This example searches among 13 films that contain hafnium. The goal is an ionisation energy of 7.21 eV, within 0.10 eV. Each run calculates one candidate with PBEsol in VASP. Before these calculations, the structures had been relaxed with PBE.

From earlier calculations, each candidate has a known band gap. The table gives them.

```
candidate         crystal structure    film  band gap (eV)
HfO2(001)                    P2_1/c  10.6 Å            4.2
HfTiO4(100)                  Pmn2_1   3.9 Å            4.2
HfAl2PbO6(11-20)              P-3m1   7.0 Å            1.7
HfSiO4(010)                    Cmmm  13.1 Å            1.5
Li2HfF6(11-20)                P-31m  10.1 Å            4.7
ZrHfO4(100)                   I-4m2   8.0 Å            3.9
HfSnO4(010)                    Cmmm   6.9 Å            2.5
Sr2HfTiO6(100)                 I4/m  11.3 Å            2.9
Y2HfO5(001)                    Cmcm   5.4 Å            2.6
HfGeO4(001)                  I4_1/a  10.6 Å            3.4
HfTi2Si3C6(010)                  Cm  14.5 Å            0.5
HfTiS4(010)                      Pc  17.9 Å            0.4
SrHfO3(100)                  I4/mcm  11.6 Å            3.8
```

What do earlier results tell us? For films that contain hafnium, the ionisation energy is mostly higher when the band gap is larger. We pick candidates with this in mind.

The search begins with HfTi2Si3C6(010), which gives 4.25 eV.

The value is below the target. The next candidate should have a larger band gap. We take SrHfO3(100), whose band gap is 3.8 eV. The result is 6.01 eV.

Too low. We move to a larger band gap and choose HfO2(001) (4.2 eV). This gives 7.22 eV.

This crystal meets the target of 7.21 eV. We stop after three runs.